Out of 10 crystals that contain lithium, we want the one with an effective hole mass of 1.063 mₑ, give or take 0.040 mₑ. Each candidate gets its own PBEsol run in GPAW. Before these runs, the structures had already been relaxed, using PBE. Each candidate has a known band gap from earlier calculations. They are listed below.

| candidate | structure | band gap (eV) |
|---|---|---|
| Ba2NaLiSb2 | P-62m | 0.7 |
| BaLi2Se2 | I4/mmm | 1.6 |
| Li8HfO6 | R-3 | 5.3 |
| Li2Cu2SnS4 | I-42m | 0.3 |
| Li2TaNbO6 | Amm2 | 3.3 |
| NaLi2TiCuSe4 | P-42m | 1.5 |
| LiVS3 | R3c | 0.4 |
| LiNbS3 | R3c | 0.8 |
| Ba2NaLiBi2 | P-62m | 0.4 |
| LiSbS3 | R3c | 0.5 |

Earlier results for crystals that contain lithium show a pattern. Those with a larger band gap mostly have a larger effective hole mass. We use that to pick the next candidate.

Let's begin with LiNbS3. We get 0.758 mₑ. That's below the target. We go for a larger band gap: NaLi2TiCuSe4, with 1.5 eV. Result: 1.062 mₑ. That is close enough to 1.063 mₑ. We are done after two runs.